### Pressure as a control parameter for the mean nearest-neighbour distance of TaCo2Ir (P4/mmm)

The question addressed here is the pressure needed for the mean nearest-neighbour distance of TaCo2Ir (P4/mmm) to reach 2.6270 Å within 0.0020 Å. It is answered by PET-MAD-S 1.6 calculations run in UPET. Calculations are available only at 0, 5, 10 and 15 GPa.

The first run, at 5 GPa, gives 2.6086 Å.

It is known that pressure usually brings the atoms closer together. Given a result that is too low, the search continued with 0 GPa, which gave 2.6265 Å. The value falls within the tolerance, which ends the search after two runs.